## Finding the thickness of a film with (010) faces that gives Ga (Cmce) a chosen surface energy

The question here is at which thickness of a film with (010) faces the surface energy of Ga (Cmce) reaches 0.823 J/m², to within 0.009 J/m². We answer it with PBE calculations in GPAW 26.7.0. Only the settings 3.9, 7.8, 11.7 and 15.6 Å are available for runs.

The first run, at 7.8 Å, gives 0.722 J/m². This is below the target. With only one point, the direction is not yet clear, so we try 3.9 Å next, which gives 0.569 J/m². Wrong direction, then: the next run is on the other side, at 11.7 Å, and gives 0.801 J/m². The last step went the right way but not far enough, so the next run is at 15.6 Å, further on. It gives 0.824 J/m². That is close enough to the target of 0.823 J/m², and the search stops after four runs.